## Finding the pressure that gives Co3IrSi3Ge (R3) a chosen lattice parameter a

This section finds the pressure at which Co3IrSi3Ge (R3) has a lattice parameter a of 6.426 Å, within 0.004 Å. The runs use PBE in GPAW. The available runs are limited to 0, 2.5, 5 and 7.5 GPa.

The search starts at 0 GPa. This gives 6.453 Å. The next run uses 2.5 GPa and gives 6.427 Å. This choice follows from the last result, which was too high, and from the fact that pressure usually shortens the lattice parameters. This meets the target of 6.426 Å within the tolerance. The search is complete.